This section describes a search for the share of Sc replaced by Ga that brings the volume per atom of ScN (rock salt) to 9.924 Å³, within a tolerance of 0.090 Å³. All runs used PET-OMAD-S in UPET. The setting can take only the values 0, 25, 50, 75 and 100 %, and no other values were available for the calculations.

The first run, at 100 %, gives 9.410 Å³. Because the first run was made at an extreme setting and its value came out too low, the search can move in one direction only. With 50 %, the result is 10.439 Å³. A straight line through the last two runs reaches the target at about 75 %. The nearest available setting is 75 %, which gives 9.984 Å³. This value is close enough to the target of 9.924 Å³, and no further runs are needed.